Our target is a maximum zone-centre phonon frequency without LO shift of 3094.36 cm⁻¹, within 100.00 cm⁻¹, among 12 crystals of three elements. The maximum zone-centre phonon frequency without LO shift is calculated one crystal at a time with rVV10 in the unnamed code.

Here are the candidates with their known mean atomic mass:

```
candidate  structure  mean atomic mass (u)
Te2H16C11        P-1                  13.9
Sn3Te5Se          R3                 119.2
MgPb3O4       P4/mmm                  88.7
BiSBr           Pnma                 107.0
Ti2CS2        I4/mmm                  34.4
AlB5Sb6        P-62m                  67.6
MnBN2          P-6m2                  23.4
Sc2Ge2Te5      P-3m1                  97.0
H2C7S6           P-1                  18.6
ScSiSe3          R-3                  62.0
ReTeSe         P-3m1                 130.9
AlNiCu2        F-43m                  53.2
```

Earlier results for crystals of three elements show that those with a higher mean atomic mass mostly have a lower maximum zone-centre phonon frequency without LO shift. We use this to guide the choice.

1. We begin with Sn3Te5Se, which gives 138.23 cm⁻¹.
2. The value is too low. Going to a lower mean atomic mass, the next candidate is Te2H16C11 at 13.9 u, giving 3024.04 cm⁻¹.

Close enough to 3094.36 cm⁻¹. This crystal is the one we were after.